For Y3Sc2InN6 (Cm), the biaxial strain in the (001) plane is sought at which the mean nearest-neighbour distance equals 2.250 Å within a tolerance of 0.003 Å. The calculations are done with PBEsol in Quantum ESPRESSO. Calculations can be carried out only at the following settings: -2, -1, 0, +1 and +2 %.

The initial calculation at 0 % yields 2.282 Å. It is known that stretching a crystal usually moves its atoms apart. As the value so far is too high, the next setting lies on the side this indicates, and the run at -1 % gives 2.266 Å. A straight line through the last two runs reaches the target at about -2.0 %. The nearest available setting is -2 %, which gives 2.249 Å. The target is thus met within the tolerance, and the search concludes after three runs.